I want the pressure that brings the lattice parameter c of MoTe2 (P6_3/mmc) to 13.5918 Å, within 0.0100 Å, and I find it through LDA calculations in SIESTA. Runs are possible at 0, 0.5, 1 and 1.5 GPa, and at no settings outside this list.

My first run is at 0 GPa and gives 13.6735 Å. So far the result has been too high. Pressure usually shortens the lattice parameters, which is why I chose 0.5 GPa for the next run. The result was 13.5919 Å. With that, the target is met and no further runs are needed.